The question is this. At what biaxial strain in the (001) plane does the in-plane stress of ZrHfMo2Si2 (Pmc2_1) reach 2.902 GPa, within 0.500 GPa? We answer it with PBEsol calculations in VASP. Bear in mind that the runs are limited to -1.6, -0.8, +0.8 and +1.6 %.

A first calculation at +1.6 % gives 5.112 GPa. The result so far is too high. Physics gives a guide here: more stretching needs more tensile stress. Following it, we choose -0.8 % and obtain -2.765 GPa. Fit a straight line to the last two points. It meets the target at about +0.93 %. So the next run is at +0.8 %, the nearest setting, and gives 2.619 GPa. That is close enough to 2.902 GPa. The search stops after three runs.

All of these runs are collected in the following table. They appear in the order they were carried out.

```
strain (%)  in-plane stress (GPa)
1.6                         5.112
-0.8                       -2.765
0.8                         2.619
```